# Solution: choosing the biaxial strain in the (111) plane that gives MgO (rock salt) its wanted minimum direct gap

Question: which biaxial strain in the (111) plane gives MgO (rock salt) a minimum direct gap of 3.677 eV, within 0.050 eV? It is answered by runs with PBEsol in Quantum ESPRESSO. Results can be obtained for 0, +1.5, +3 and +4.5 %, and for no other settings.

At 0 %, the first run gives 4.673 eV.

Result of the first run: too high, at an extreme setting. That leaves the settings on one side only. Next: +1.5 %, which gives 4.336 eV.

From the last two runs, a linear estimate gives about +4.4 %. Of the settings available, +4.5 % is nearest: 3.693 eV.

The search therefore ends here, after three runs, with a result close enough to 3.677 eV.

Listed below, in order of execution, are the runs described so far.

<table>
<tr><th>strain (%)</th><th>minimum direct gap (eV)</th></tr>
<tr><td>0</td><td>4.673</td></tr>
<tr><td>1.5</td><td>4.336</td></tr>
<tr><td>4.5</td><td>3.693</td></tr>
</table>